Among 11 crystals that contain gold, we look for a bulk modulus of 144 GPa, within 3 GPa. One candidate at a time, PBE calculations in SIESTA give the bulk modulus. The following table gives the formation energy of the candidates, taken from earlier calculations.

```
candidate,formation energy (eV/atom)
La2ZnAu (P4/mmm),-0.4787
CaAuAs (P6_3/mmc),-0.8699
Al2Au (antifluorite),-0.3990
InAu2Pd (Pmmm),-0.2829
LiAu (CsCl type),-0.5623
Li3AuI4 (I4/mmm),-1.0023
Al5Ga3Au4 (P-43m),-0.3051
AlAu3 (Cu3Au type),-0.1895
Zn3Au (R-3m),-0.0563
MgAu3 (Cu3Au type),-0.3897
InNiAu2 (Pmmm),-0.0040
```

Earlier results for crystals that contain gold show that those with a higher formation energy mostly have a higher bulk modulus. We use this to guide the choice.

For MgAu3, the first candidate, we get 111 GPa.

This is too low, so we move to a crystal with a higher formation energy: Zn3Au, with -0.0563 eV/atom. It gives 103 GPa.

Contrary to the rule of thumb, the value for Zn3Au lies further off, so the formation energy is not the whole story. We need a higher result, so we take InNiAu2, with a higher formation energy of -0.0040 eV/atom. The calculation gives 142 GPa.

This is the crystal we look for, and no further candidates are needed.